We look for a crystal with an effective hole mass of 2.4 mₑ, within 0.1 mₑ, among 14 crystals of three elements. Each candidate is calculated separately with PBE, using VASP.

The table below gives the band gap of each candidate, taken from earlier calculations.

```
candidate  structure  band gap (eV)
Tl6SeO6          R-3          1.565
CaSeO3          Pnma          4.163
Sc3InN4        Pm-3m          0.506
Al3BiSb2       I-4m2          0.615
CaMgTe4       P2_1/c          1.395
Mg6SeS5         P3m1          2.692
Al5Sb2As3        R3m          0.479
LiCuS       P6_3/mmc          0.797
CsMgCl3     P6_3/mmc          5.111
Zr4HfO10        R-3m          3.342
Al4As3F3          Cm          1.895
MgGa2Se4       I-42m          1.094
Si5SnC6           R3          2.408
Zn6PbS7          R3m          0.617
```

In earlier results for crystals of three elements, candidates with a larger band gap have mostly had a larger effective hole mass. This is used here to narrow the choice.

The first candidate is Al5Sb2As3, and its effective hole mass comes out as 0.2 mₑ. To raise the value toward the target, we move to a larger band gap with CsMgCl3, whose band gap is 5.111 eV. Its result is 2.3 mₑ. This crystal is therefore the one that was looked for, and the search ends here.